Calculations with MACE-MPA-0 in MACE determine the Young's modulus of 10 crystals that contain gallium, one at a time, until one comes to 113.0 GPa, within 4.0 GPa. The table lists the formation energy of each candidate from earlier calculations.

```
candidate    structure  formation energy (eV/atom)
Al4Ga3InO12         R3                       -2.51
GaAs          wurtzite                       -0.35
MgGa2N2           R-3m                       -0.45
AlGaInP3          Imm2                       -0.42
AlGaPN            Pmm2                       -0.54
Ga6AsP5             C2                       -0.42
GaPt7            Fm-3m                       -0.24
GaInAs2             Cm                       -0.28
AlGaIn6Te7S         Cm                       -0.36
GaNiPdAs        Pmn2_1                       -0.39
```

Earlier results for crystals that contain gallium show that those with a higher formation energy mostly have a lower Young's modulus. This trend guided the choice of candidates.

A first calculation for GaInAs2 yields 63.8 GPa. Since the value is below the target, AlGaPN is chosen for its lower formation energy of -0.54 eV/atom. Its result is 116.6 GPa. The crystal matches the target of 113.0 GPa. The search ends after two runs.